## Finding the biaxial strain in the (110) plane that gives GaSb (zinc blende) the wanted mean nearest-neighbour distance

For GaSb (zinc blende), I'm looking for the biaxial strain in the (110) plane that gives a mean nearest-neighbour distance of 2.681 Å ± 0.001 Å, using PBEsol in CP2K. For this check, the available settings are -0.75, 0, +0.75 and +1.5 %, so the answer has to come from one of those.

Starting point -0.75 %, result 2.658 Å. The value so far is too low. Since stretching a crystal usually moves its atoms apart, the next run goes to 0 %, which gives 2.672 Å. A straight line through the last two runs reaches the target at about +0.48 %. The nearest available setting is +0.75 %, which gives 2.676 Å. A linear estimate gives about +1.69 %. The closest available setting is +1.5 %, with 2.681 Å. That meets the target of 2.681 Å within the tolerance. The search is finished.

Here are all the runs described above, in the order they were made.

```
strain (%)	mean nearest-neighbour distance (Å)
-0.75	2.658
0	2.672
0.75	2.676
1.5	2.681
```